For SiO2 (rutile), we look for the strain along [110] under uniaxial stress that brings the density to 4.318 g/cm³, allowing a tolerance of 0.006 g/cm³. Each run is a BKS calculation in LAMMPS. We are restricted here to a fixed set of settings, namely 0, +1.5, +3 and +4.5 %.

We begin at 0 %, which gives 4.362 g/cm³. We know that stretching a crystal usually lowers its density. With the current value too high, this points to +3 % as the next setting, and the run there gives 4.281 g/cm³. By a linear estimate through the last two runs, the target lies near +1.6 %. The run at +1.5 %, the nearest available setting, gives 4.322 g/cm³. This meets the target: at +1.5 % the value is 4.322 g/cm³, against the target of 4.318 g/cm³. The search took three runs.